Which of 15 crystals of space group R3 has an effective hole mass of 1.3 mₑ, within 0.1 mₑ? To find out, I calculated the effective hole mass for one candidate at a time. I used PBEsol in GPAW. The atomic positions and cells were relaxed with PBE beforehand.

For each candidate, the band gap is already known from earlier work. The table shows these values.

```
candidate   band gap (eV)
ScAl2BiO6            2.90
InB2P3               0.42
LuGa3O6              2.49
ScBBi2O6             2.86
AlGa2As3             0.48
Li2NbPS6             0.87
MgZnSiGeO6           3.29
GaIn2BiSe6           0.65
Ta2PbO6              2.78
Mg2TiSiO6            3.38
TaNbAg2O6            1.93
MgCdGe2O6            2.13
Ti2AgSbO6            2.13
Mg2SiGeO6            4.24
ScGa3O6              2.99
```

The choice of candidate follows earlier results. For crystals of space group R3, the band gap and the effective hole mass mostly rise together. I started with GaIn2BiSe6. The calculation gives 0.6 mₑ. Since the value is too low, the search moves to a larger band gap. The next candidate is TaNbAg2O6, with 1.93 eV. It gives 1.8 mₑ. The value lies above the target. A crystal with a smaller band gap is therefore next. This is Li2NbPS6, at 0.87 eV. The result is 1.3 mₑ. This crystal meets the target. No further candidates need to be checked.